# Screening crystals that contain hafnium for a set maximum zone-centre phonon frequency without LO shift

Candidate by candidate, PET-MAD-S 1.6 calculations in UPET test 13 crystals that contain hafnium for a maximum zone-centre phonon frequency without LO shift within 20 cm⁻¹ of 608 cm⁻¹.

The table below shows the volume per atom of every candidate, taken from earlier calculations.

```
candidate            volume per atom (Å³)
Hf3Ge3N8 (Pm)                       14.25
HfMoN2 (Pnnm)                       11.00
HfTi2TaN4 (Pmm2)                    10.25
HfWC (P3m1)                         13.85
Hf2MoN3 (P-3m1)                     11.14
HfNbSi4 (Amm2)                      15.43
HfCr2 (cubic Laves)                 14.74
HfSiGe2 (R3m)                       24.76
Hf2VN3 (P-3m1)                      10.68
SrHfN2 (R-3m)                       14.15
Hf2S (P6_3/mmc)                     19.42
Hf2TiC3 (Cmmm)                      11.81
HfTiSe4 (Cmmm)                      24.21
```

Earlier data on crystals that contain hafnium suggest that the volume per atom and the maximum zone-centre phonon frequency without LO shift move apart: a larger volume per atom mostly comes with a lower maximum zone-centre phonon frequency without LO shift. The choice of candidates follows this.

1. We begin with HfTi2TaN4, which gives 696 cm⁻¹.
2. To bring the value down, we try Hf2TiC3, with a volume per atom of 11.81 Å³, which is larger. It returns 656 cm⁻¹.
3. On a straight line, the target sits at a volume per atom around 13.68 Å³. We pick HfWC, whose volume per atom of 13.85 Å³ comes closest, and obtain 632 cm⁻¹.
4. The last two results, joined by a straight line, suggest a volume per atom of about 15.89 Å³. Among those left, HfNbSi4 (15.43 Å³) fits best. Its result is 450 cm⁻¹.
5. A linear estimate from the last two results points to a volume per atom near 14.06 Å³. The closest candidate left is SrHfN2, at 14.15 Å³, which yields 621 cm⁻¹.

With that, the search finds its crystal and ends.